Calculations with PBE in VASP 6.6.1 serve to determine the pressure at which Mg (hcp) reaches a lattice parameter c of 5.05 Å, within 0.01 Å. The accessible settings are limited to 0, 2, 4, 6 and 8 GPa, and no intermediate values can be run.

The search starts at 0 GPa, which gives 5.13 Å. At this stage the value is too high. Given that pressure usually shortens the lattice parameters, 4 GPa is the setting to try next, and it gives 4.98 Å.

Using a straight line through the last two runs, the estimate is about 2.1 GPa. The nearest setting, 2 GPa, yields 5.05 Å. This meets the target of 5.05 Å within the tolerance, and no further runs are needed after three runs.